Finding a target longitudinal speed of sound among crystals that contain lutetium

The goal is to find, among 11 crystals that contain lutetium, one with a longitudinal speed of sound of 4.461 km/s ± 0.040 km/s. Each candidate is calculated with PET-MAD-S 1.6 in UPET. The volume per atom of each candidate is known from earlier calculations:

<table>
<tr><th>candidate</th><th>volume per atom (Å³)</th></tr>
<tr><td>LuAuPF (R3m)</td><td>16.362</td></tr>
<tr><td>LuAl3C3 (P6_3/mmc)</td><td>12.073</td></tr>
<tr><td>LuYAuOs (F-43m)</td><td>20.568</td></tr>
<tr><td>Lu4AsPSe3 (P-6m2)</td><td>25.670</td></tr>
<tr><td>LuCdCuAs2 (P3m1)</td><td>21.504</td></tr>
<tr><td>LuS (rock salt)</td><td>19.393</td></tr>
<tr><td>Li2LuBiS4 (C2/m)</td><td>20.399</td></tr>
<tr><td>LiLu (CsCl type)</td><td>22.446</td></tr>
<tr><td>LuAgAs4O12 (P-1)</td><td>13.902</td></tr>
<tr><td>LuSbPNF2 (Pm)</td><td>17.962</td></tr>
<tr><td>LuMgCuAs2 (P3m1)</td><td>19.847</td></tr>
</table>

Previous results for crystals that contain lutetium show volume per atom and longitudinal speed of sound moving in opposite directions in most cases, with a larger volume per atom usually paired with a lower longitudinal speed of sound. This guides the selection.

1. We start with Li2LuBiS4. Its longitudinal speed of sound comes out as 4.021 km/s.
2. The result is below the target. We move to a smaller volume per atom and try LuS (19.393 Å³), which gives 4.471 km/s.

It is the crystal that was looked for, found after two runs.